Of 13 single layers, I want the one whose electron affinity is 3.233 eV, within 0.100 eV. Calculations with MS2 in VASP 6.6.1 are done for one candidate at a time. Structural relaxation was done beforehand with PBEsol.

Earlier calculations provide the band gap for all candidates, listed here.

| candidate | band gap (eV) |
|---|---|
| SrPSe3 | 2.82 |
| BiSbSe3 | 0.76 |
| AlB3N4 | 4.35 |
| PbO | 2.83 |
| BiSbS3 | 0.90 |
| BiSbTe3 | 0.88 |
| ZnCdBr4 | 4.02 |
| BN | 4.92 |
| Al3BN4 | 3.20 |
| AlN | 3.18 |
| CaZnBr4 | 3.91 |
| AlBN2 | 3.67 |
| In2TeS | 1.85 |

For single layers, those whose band gap is larger have mostly had an electron affinity that is smaller, according to earlier results. That guides which candidate comes next.

Starting with BN, the electron affinity is 0.977 eV.

The result is below the target. I turn to a crystal with a smaller band gap, SrPSe3 (2.82 eV), which gives 3.280 eV.

The search is complete after two runs, since this crystal is the one that was looked for.